Among 14 crystals of three elements, one with a density of 6.635 g/cm³, within 0.200 g/cm³, was sought. Candidates were calculated one after another with PET-OMAD-S in UPET.

For all candidates, the mean atomic mass was known beforehand:

<table>
<tr><th>candidate</th><th>mean atomic mass (u)</th></tr>
<tr><td>ZrSn3Te8 (R-3m)</td><td>122</td></tr>
<tr><td>Sn5Se4S (R-3m)</td><td>94</td></tr>
<tr><td>Zr4AuP (P4/mcc)</td><td>99</td></tr>
<tr><td>VMoN2 (P-3m1)</td><td>44</td></tr>
<tr><td>Y4CuIr3 (Im-3m)</td><td>124</td></tr>
<tr><td>SrCaF4 (P4/mmm)</td><td>34</td></tr>
<tr><td>VWO5 (I4mm)</td><td>45</td></tr>
<tr><td>Y3ScS4 (Pm-3m)</td><td>55</td></tr>
<tr><td>Cd4HgS5 (I-4m2)</td><td>81</td></tr>
<tr><td>Sr2CaTe3 (P-3m1)</td><td>100</td></tr>
<tr><td>HfSnS4 (I2_12_12_1)</td><td>71</td></tr>
<tr><td>AlGaSe3 (Cm)</td><td>67</td></tr>
<tr><td>Al2GaN3 (P4/nmm)</td><td>28</td></tr>
<tr><td>YNbSi4 (Amm2)</td><td>49</td></tr>
</table>

The search drew on earlier results for crystals of three elements, in which a higher mean atomic mass mostly coincided with a higher density.

Candidate 1, YNbSi4, gave a density of 4.851 g/cm³.

The result lay below the target. The next candidate, Cd4HgS5, had a higher mean atomic mass (81 u) and gave 5.416 g/cm³.

Below target, so the search moved to a higher mean atomic mass: Sr2CaTe3 (100 u) gave 4.823 g/cm³.

For Sr2CaTe3, the value went the wrong way despite the rule of thumb. The mean atomic mass alone did not decide the outcome, and the search went on. Since the value fell short of the target, Y4CuIr3 was chosen for its higher mean atomic mass of 124 u. Its result was 10.604 g/cm³.

Above target, so the search moved to a lower mean atomic mass: ZrSn3Te8 (122 u) gave 6.613 g/cm³.

This was the crystal sought, and the search for 6.635 g/cm³ ended after five runs.